## Looking among crystals that contain potassium for a given minimum direct gap

Among 9 crystals that contain potassium, we look for one with a minimum direct gap of 1.75 eV, to within 0.09 eV. Each candidate is calculated in turn with PBE+D3(BJ), using VASP. The crystal structures were relaxed beforehand with PBE. We already know the mean atomic mass of all candidates, as follows.

| candidate | mean atomic mass (u) |
|---|---|
| KSbSe2 (P2/c) | 79.7 |
| KCu7O4 (C2/m) | 45.7 |
| K3GaSe3 (P2_1/c) | 60.6 |
| KF (rock salt) | 29.0 |
| K4GeCS6 (P-62m) | 36.1 |
| K2SnCl6 (P4/mnc) | 45.5 |
| K5Sr2As3 (I4/mmm) | 59.5 |
| K5Sr2P3 (Fmmm) | 46.4 |
| K5Sr2Sb3 (I4/mmm) | 73.6 |

In earlier results for crystals that contain potassium, the mean atomic mass and the minimum direct gap mostly move in opposite directions: a higher mean atomic mass tends to come with a smaller minimum direct gap. This informs which candidate we take.

1. First we calculate KF and obtain 5.97 eV.
2. Too high. The next candidate, K5Sr2Sb3, has a higher mean atomic mass of 73.6 u and gives 0.50 eV.
3. The straight line through the two most recent results meets the target at a mean atomic mass near 63.4 u. So K3GaSe3 is next, at 60.6 u, and it gives 2.18 eV.

The search closes here without finding the crystal. From what we have computed, and from the rule that steered us, its mean atomic mass ought to lie between 60.6 u and 73.6 u. There is, however, no remaining candidate in that range. Of everything tried, K3GaSe3 came closest, with 2.18 eV.